Here is a search problem. For ScGaN2 (P4/mmm), at which pressure does the mean nearest-neighbour distance come to 2.186 Å within 0.002 Å? The runs use PBE in VASP. Only the settings 0, 3, 6 and 12 GPa are open to us, so we work with these.

Run one is at 0 GPa and yields 2.206 Å.

So far the result is too high. Here it helps that pressure usually brings the atoms closer together. Following that, we move to 3 GPa, which gives 2.196 Å.

The last two runs define a straight line that meets the target at around 6.0 GPa. At 6 GPa, the closest setting, we get 2.186 Å.

The result falls within the tolerance, so the search is finished after three runs.